Sought: the biaxial strain in the (100) plane that brings the minimum direct gap of Zr3TiO8 (C222) to 5.470 eV, within 0.005 eV. Each run uses GLLB-SC in GPAW. The calculations start from structures already relaxed with PBEsol. The available settings are -2.25, -1.5, -0.75 and 0 %. No other setting can be run.

First, -2.25 %: the run gives 5.405 eV.
Since the first run already used an end setting and fell short, the remaining candidates all lie on one side of it. Of these, -0.75 % was tried next and gave 5.472 eV.
Since the result is within the tolerance, the search ends.